Which of these 10 crystals that contain arsenic has a maximum zone-centre phonon frequency without LO shift of 261.1 cm⁻¹, give or take 7.0 cm⁻¹? One candidate at a time, PET-OMAD-S calculations in UPET 0.3.1 answer that.

From earlier calculations, the bulk modulus of each candidate is already known:

| candidate | bulk modulus (GPa) |
|---|---|
| SrMg2As2 (P-3m1) | 47.55 |
| AlGa2InAs4 (I-42m) | 61.11 |
| YCuAs2 (P4/nmm) | 94.04 |
| ZrHf3As3C (Amm2) | 138.01 |
| TaVSi2As2 (P4mm) | 156.20 |
| AlGa2As3 (Cmc2_1) | 66.90 |
| Al5AsP4 (Cm) | 79.46 |
| Al2GaSbAs2 (Cm) | 59.34 |
| Al6SbAsP4 (C222) | 73.39 |
| Al4Ga2Sb3As3 (Cm) | 55.89 |

Earlier results for crystals that contain arsenic show that those with a higher bulk modulus mostly have a higher maximum zone-centre phonon frequency without LO shift, which helps guide the choice.

First up is Al2GaSbAs2, which gives 346.1 cm⁻¹.

With the last result too high, SrMg2As2 follows (bulk modulus 47.55 GPa, which is lower), and it gives 262.9 cm⁻¹.

With that, the search is over, since this crystal meets the target within tolerance.